A target formation energy sought within crystals of space group P4/mmm

From a set of 10 crystals of space group P4/mmm, a crystal with a formation energy of -2.13 eV/atom (tolerance 0.10 eV/atom) is sought. The calculations are carried out with PET-MAD-S 1.6 in UPET, for one candidate at a time.

The table below gives the known mean atomic mass for every candidate.

```json
[
  {"candidate": "BaSrLi2Br6", "mean atomic mass (u)": 71.8},
  {"candidate": "Na2CaZnF6", "mean atomic mass (u)": 26.5},
  {"candidate": "K5ICl4", "mean atomic mass (u)": 46.4},
  {"candidate": "InAuSn2", "mean atomic mass (u)": 137.3},
  {"candidate": "Zn4P2S", "mean atomic mass (u)": 50.8},
  {"candidate": "Sn2TeS", "mean atomic mass (u)": 99.3},
  {"candidate": "VZn6Mo", "mean atomic mass (u)": 67.4},
  {"candidate": "K2CaZnF6", "mean atomic mass (u)": 29.8},
  {"candidate": "Y2Sc5InN8", "mean atomic mass (u)": 39.3},
  {"candidate": "Rb2CaZnF6", "mean atomic mass (u)": 39.0}
]
```

For crystals of space group P4/mmm, previous results show a tendency for the formation energy to be higher where the mean atomic mass is higher. This is used to guide the search.

For the first candidate, Na2CaZnF6, the calculation yields -3.09 eV/atom. With the value too low, Zn4P2S is chosen next for its higher mean atomic mass of 50.8 u. The calculation returns -0.06 eV/atom. From the last two results, a linear estimate suggests a mean atomic mass of about 34.2 u. The nearest candidate still available is K2CaZnF6, with a mean atomic mass of 29.8 u. It returns -3.27 eV/atom. A straight line through the last two results puts the target at a mean atomic mass of about 37.3 u. Among the remaining candidates, Rb2CaZnF6 comes nearest, with 39.0 u, and it gives -3.28 eV/atom. The calculation for Rb2CaZnF6 does not follow the rule of thumb, as the result moves away from the target. Other factors besides the mean atomic mass therefore play a part, and further candidates are examined. With the value too low, K5ICl4 is chosen next for its higher mean atomic mass of 46.4 u. The calculation returns -2.03 eV/atom. The result is within the tolerance, and the search ends with this crystal.